Searching single layers that contain selenium for a given in-plane Young's modulus

Among 13 single layers that contain selenium, I looked for one with an in-plane Young's modulus of 107.85 N/m, within 4.00 N/m, calculating one at a time with PET-MAD-S 1.6+D3(BJ) in UPET 0.3.1.

From calculations done before, the mean nearest-neighbour distance of each candidate is as follows:

| candidate | mean nearest-neighbour distance (Å) |
|---|---|
| SiSnSe2S2 | 2.439 |
| Bi2Se2O | 2.576 |
| WSe2 | 2.544 |
| SnSeS | 2.624 |
| ScAsTeSe2 | 2.742 |
| SiSeS | 2.370 |
| HfSeS | 2.584 |
| Sn4SeS7 | 2.579 |
| ScBiTeSe2 | 2.839 |
| Sb2Se2O | 2.502 |
| ZrSeS | 2.609 |
| WMoSe4 | 2.523 |
| GeSeS | 2.467 |

For single layers that contain selenium, previous results suggest that the mean nearest-neighbour distance and the in-plane Young's modulus mostly move in opposite directions. Candidates with a larger mean nearest-neighbour distance should therefore have a lower in-plane Young's modulus, and I chose on that basis.

Sb2Se2O came first and gave 164.29 N/m. To bring the value down, I chose ScAsTeSe2, with a larger mean nearest-neighbour distance of 2.742 Å, and it gave 42.45 N/m. The last two results, joined by a straight line, point to a mean nearest-neighbour distance of about 2.613 Å. Among those left, ZrSeS is closest with 2.609 Å. Its result was 70.92 N/m. Too low, so I picked WMoSe4, whose mean nearest-neighbour distance of 2.523 Å is smaller. Its result was 110.64 N/m. Since this is within the tolerance, this crystal is the answer, found after four runs.